## Locating the strain along [110] under uniaxial stress that yields a desired uniaxial stress for RhSn (P2_13)

For RhSn (P2_13), we vary the strain along [110] under uniaxial stress until the uniaxial stress matches 1.7 GPa to within 0.2 GPa, calculated with LDA in VASP 6.6.1. No setting other than -1, -0.5, +0.5 and +1 % can be sampled.

The first run, at -1 %, gives -1.8 GPa. -0.5 % is chosen next because the value is too low and more stretching needs more tensile stress. This run gives -0.9 GPa. Drawing a straight line through the last two results points to about +0.94 %. The run at +1 %, closest to this, gives 1.7 GPa. The search is complete after three runs, since this value matches the target within the tolerance.